Which of the crystals that contain lithium has the wanted Debye temperature

The task is to find which of 9 crystals that contain lithium has a Debye temperature of 304 K, within 9 K. The Debye temperature is calculated for one candidate at a time with SevenNet-0 in SevenNet. Earlier calculations give the volume per atom of each candidate, listed in the table below.

| candidate | structure | volume per atom (Å³) |
|---|---|---|
| Li2Ta3NbAg2O12 | R3 | 12.0 |
| LiScBi2O7 | C2 | 14.1 |
| Li4CuAgAu2O4 | Fmm2 | 13.1 |
| Li4TaNb2BiO12 | R3 | 11.3 |
| LiMn2InO4 | Pmm2 | 11.3 |
| Li2TaSbO6 | R-3 | 10.8 |
| LiGa2AgO4 | P3m1 | 12.7 |
| LiTlF4 | R-3m | 12.8 |
| Li3AlGa2SO5 | P1 | 10.1 |

Earlier results for crystals that contain lithium show that those with a larger volume per atom mostly have a lower Debye temperature. This guides which candidate to try next.

The search begins with Li4TaNb2BiO12, whose Debye temperature is 458 K. The result is above the target. We move to a crystal with a larger volume per atom, LiTlF4 at 12.8 Å³, and obtain 214 K. Drawing a straight line through the last two results, we expect the target near a volume per atom of 12.2 Å³. The closest remaining candidate is Li2Ta3NbAg2O12 at 12.0 Å³, which gives 359 K. A linear estimate based on the last two results points to a volume per atom of about 12.3 Å³. The nearest candidate still available is LiGa2AgO4, with 12.7 Å³. It gives 303 K. That settles it after four runs: this crystal is the one we were looking for.